Among 9 crystals of space group I4/mmm that contain platinum, I look for one whose maximum zone-centre phonon frequency without LO shift is 259 cm⁻¹ within 8 cm⁻¹. Each candidate gets its own SevenNet-l3i5 calculation in SevenNet 0.13.0.

The mean nearest-neighbour distance of each candidate is known from earlier calculations and is listed below.

```
candidate,mean nearest-neighbour distance (Å)
Pt2BC2,1.73
Ni2Pt,2.52
Al10CuPt4,2.55
NbPt8,2.78
Co2Pt3Si10,2.39
PtRhIr2,2.75
Al4CoNi2Pt,2.55
Al2Co2Pt,2.47
PtRhRu2,2.72
```

In earlier results for crystals of space group I4/mmm that contain platinum, the maximum zone-centre phonon frequency without LO shift mostly went down when the mean nearest-neighbour distance went up. This guides the search.

I start with Al2Co2Pt, which gives 341 cm⁻¹. The result is above the target. Next is Al10CuPt4, with a larger mean nearest-neighbour distance of 2.55 Å, which gives 257 cm⁻¹. This crystal meets the target, and I end the search.